Target: a volume per atom of 15.80 Å³, within 0.10 Å³. The candidates are 9 crystals of space group P4/nmm. Their volume per atom is calculated one by one with r2SCAN in the unnamed plane-wave code.

The mean atomic mass of every candidate is already known. It is listed below.

| candidate | mean atomic mass (u) |
|---|---|
| AuRh | 149.94 |
| TaPd | 143.69 |
| TaPt | 188.01 |
| Pb2SeS | 131.36 |
| TiMo | 71.91 |
| ZrInN2 | 58.51 |
| TaNi | 119.82 |
| TiVAs | 57.91 |
| CaCdO2 | 46.12 |

Among crystals of space group P4/nmm, a higher mean atomic mass mostly goes with a larger volume per atom. Earlier results show this. The choice of candidate follows from it.

The search starts with TiMo. The result is 16.13 Å³. The result is too high. Next comes TiVAs, with a lower mean atomic mass of 57.91 u. Its value is 15.96 Å³. Too high. The next pick is CaCdO2, whose mean atomic mass is lower, at 46.12 u. The result is 13.37 Å³. No crystal was found. By the guiding rule, the mean atomic mass should lie between 46.12 u and 57.91 u. None of the remaining candidates has a mean atomic mass in that window. The nearest value was 15.96 Å³, for TiVAs. The target was 15.80 Å³.